Calculations with r2SCAN in VASP were used to determine the strain along [100] under uniaxial stress at which the volume per atom of Sc2GeTe2Se2 (I-4m2) reaches 26.594 Å³, within 0.020 Å³. No settings other than 0, +0.75, +1.5 and +2.25 % were considered in the calculations.

The first run, at +0.75 %, gives 26.752 Å³. The next run used 0 %, which gave 26.605 Å³. This setting was chosen on the side indicated by physics, since stretching a crystal usually gives it more volume and the preceding value was too high. This value lies within the tolerance, so the search was concluded after two runs.